### Looking through crystals that contain nitrogen to match a required longitudinal speed of sound

The task was to find which of 15 crystals that contain nitrogen had a longitudinal speed of sound of 5.6 km/s, within 0.1 km/s. The longitudinal speed of sound was calculated with MACE-MPA-0 in MACE 0.3.16 for one candidate at a time.

For all candidates, the mean atomic mass was already available, as shown in the table.

```
candidate  structure  mean atomic mass (u)
Zr2MoN3       I4/mmm                  53.4
Nb2VCN2         I4mm                  46.1
TaCrMo2N4      P-6m2                  60.1
Ba3CaN2O      P4/mmm                  70.9
MgZrN2          P3m1                  35.9
Nb2Mo4N3        C2/m                  68.0
CrMoN2          P3m1                  44.0
Zr4VCr2N7       C2/m                  44.1
Ti2Mo2CN       I-4m2                  52.3
YSc2GaN4        R-3m                  38.1
Zr2Hf3N5      I4/mmm                  78.8
Ga3BP2N2       P-4m2                  38.7
Ta5NbCN2          P1                 115.3
YAlN2         P4/mmm                  36.0
Ta3W2N5         Amm2                  98.1
```

The choice was guided by earlier results for crystals that contain nitrogen, in which a higher mean atomic mass was mostly found together with a lower longitudinal speed of sound.

First, YSc2GaN4 was calculated, giving a longitudinal speed of sound of 7.6 km/s. To bring the value down, a candidate with a higher mean atomic mass was needed. The choice was Zr2Hf3N5, at 78.8 u, and its result was 6.3 km/s. From a straight line through the last two results, the target corresponded to a mean atomic mass of about 100.7 u. Among the candidates left, Ta3W2N5 was nearest at 98.1 u. Its result was 6.3 km/s. Because the result was too high, the search turned to a higher mean atomic mass. Ta5NbCN2, with a mean atomic mass of 115.3 u, gave 5.6 km/s. This matched the target of 5.6 km/s, and the search was stopped.